Using VASP and r2SCAN+rVV10, a series of runs was performed on V2TeI2O (P4mm) to locate the pressure at which its lattice parameter a equals 3.823 Å within 0.006 Å. Only the following settings can be computed: 0, 2, 4 and 8 GPa.

At 0 GPa, the initial calculation yields 3.869 Å.

So far the value is too high. It is known that pressure usually shortens the lattice parameters. The search therefore continues with 4 GPa, and the result is 3.840 Å.

A linear estimate from the last two results places the target near 6.3 GPa, so the next run is made at 8 GPa, yielding 3.810 Å.

The search ends without a setting that satisfies the tolerance. The target, 3.823 Å, falls between the results for the adjacent settings 4 GPa and 8 GPa. Of these, 8 GPa comes closest, giving 3.810 Å. Interpolating linearly, the target would be reached at approximately 6.3 GPa.